The pressure at which AlSb (zinc blende) attains a given lattice parameter a

For AlSb (zinc blende), the aim is a lattice parameter a of 6.0999 Å, within 0.0070 Å, by adjusting the pressure. Each run is calculated with PBEsol in Quantum ESPRESSO 7.5. No settings other than 0, 1.5, 3 and 4.5 GPa were accessible to the calculations.

The search starts at 0 GPa, which gives 6.1510 Å. The result is too high, and because pressure usually shortens the lattice parameters, the search moves to 3 GPa, where the value is 6.0499 Å. A linear estimate from the last two runs puts the target near 1.5 GPa. The closest setting available is 1.5 GPa, which gives 6.0976 Å. With this value inside the tolerance, no further runs are needed.